**A worked example: screening crystals that contain indium by effective hole mass**

The task is to pick, from 11 crystals that contain indium, a crystal whose effective hole mass is 0.18 mₑ, give or take 0.01 mₑ. Each candidate is calculated in turn with PBEsol, using VASP.

The following table gives one value per candidate: its band gap, as found in earlier calculations.

```
candidate,structure,band gap (eV)
Y2Sc3In2N7,R3m,0.8
Al2In2AsP3,Pm,0.9
Al7Ga2InSb6As4,Pm,0.3
AlGa2InAsP3,Pm,0.9
Ga4InSb2P3,Cm,0.3
Al3Ga3InP7,Cm,1.4
Sc3Al2InN6,Amm2,1.4
AlIn2AsP2,I-4m2,0.9
In8SeS7,Cm,0.7
AlIn3B2Sb3P3,P31m,0.6
Al7InN8,P3m1,1.4
```

Earlier results for crystals that contain indium show that those with a larger band gap mostly have a larger effective hole mass as well. We can use this to guide our choice among the candidates. We start with In8SeS7, whose effective hole mass comes out as 0.32 mₑ. To bring the value down, a crystal with a smaller band gap is needed. Al7Ga2InSb6As4, with a band gap of 0.3 eV, gives 0.14 mₑ. Since the value is too low, a crystal with a larger band gap is chosen next. This is AlIn3B2Sb3P3, with 0.6 eV, and it gives 0.17 mₑ. Because this result is within the tolerance, this crystal is the one we were looking for.